The question addressed here is at which biaxial strain in the (001) plane the volume per atom of Al2AsPO8 (I-4) reaches 15.82 Å³, within 0.04 Å³, and it is answered by PBEsol calculations in VASP. Calculations are available only at -1.2, 0, +1.2 and +2.4 %, so the answer can be given only in terms of these settings.

Starting at +1.2 %, the first run returns 16.39 Å³. The value obtained so far is too high, and since stretching a crystal usually gives it more volume, the next run was placed at -1.2 %, which gave 15.84 Å³. This falls within the tolerance around the target of 15.82 Å³, so the search closes after two runs.